**The formation energy across crystals that contain zirconium and how to locate a target value**

Here we search 12 crystals that contain zirconium for a formation energy of -0.678 eV/atom within 0.070 eV/atom. We run LDA calculations in Quantum ESPRESSO 7.5, one candidate after the other.

For each candidate, the mean nearest-neighbour distance is known from previous calculations. We list these values first.

```
candidate   structure  mean nearest-neighbour distance (Å)
Zr4ZnPt          C2/m                                2.838
ZrHf2Nb3N6       P3m1                                2.199
ZrTi4N5          R-3m                                2.110
ZrCo6Si5Ge       P6mm                                2.338
ZrO2         fluorite                                2.177
ZrTiN2          P-6m2                                2.160
ZrTi2C3        I4/mmm                                2.121
ZrHfAs4        Pmn2_1                                2.683
Zr3CN             R-3                                2.252
ZrNbSi2          Pmmm                                2.637
ZrTiSi4          Pmmn                                2.508
ZrNiRuSi2       I-4m2                                2.414
```

For crystals that contain zirconium, earlier results give a useful rule: the mean nearest-neighbour distance and the formation energy mostly rise together, so a larger mean nearest-neighbour distance points to a higher formation energy. We let this guide the search.

1. For ZrTi4N5, our first candidate, the calculation gives -2.160 eV/atom.
2. To bring the result up, we pick a crystal with a larger mean nearest-neighbour distance, namely ZrTiSi4 at 2.508 Å. The calculation gives -0.710 eV/atom.

This crystal meets the target of -0.678 eV/atom within the tolerance, so it is the one we were looking for. The search took two runs.